Goal: a refractive index at 589 nm with excitons of 2.052, within 0.040, among 11 crystals that contain magnesium. Candidates are run singly with HSE06+BSE in VASP. Geometries come from an earlier relaxation with r2SCAN.

The candidates, with their known mean atomic mass:

```json
[
  {"candidate": "MgSiO3", "structure": "Cmcm", "mean atomic mass (u)": 20.08},
  {"candidate": "La2MgSiO6", "structure": "R-3", "mean atomic mass (u)": 42.62},
  {"candidate": "MgZnO2", "structure": "Pmmn", "mean atomic mass (u)": 30.42},
  {"candidate": "MgTe", "structure": "R3m", "mean atomic mass (u)": 75.95},
  {"candidate": "Mg2GaIn3O8", "structure": "R-3m", "mean atomic mass (u)": 42.20},
  {"candidate": "CaMgO2", "structure": "Pmmn", "mean atomic mass (u)": 24.10},
  {"candidate": "Mg3SeS2", "structure": "Cmcm", "mean atomic mass (u)": 36.00},
  {"candidate": "Mg4SeO3", "structure": "Pm-3m", "mean atomic mass (u)": 28.02},
  {"candidate": "CaMgSn2O6", "structure": "R3", "mean atomic mass (u)": 39.78},
  {"candidate": "MgTe", "structure": "rock salt", "mean atomic mass (u)": 75.95},
  {"candidate": "Mg3ZnO4", "structure": "Cmmm", "mean atomic mass (u)": 25.29}
]
```

Earlier results for crystals that contain magnesium show that those with a higher mean atomic mass mostly have a higher refractive index at 589 nm with excitons. This guides the choice of the next candidate.

First run: La2MgSiO6, giving 2.143. The result is above target. Next is CaMgSn2O6, with a lower mean atomic mass of 39.78 u, giving 2.039. This is close enough to 2.052. The crystal sought has been found after two runs.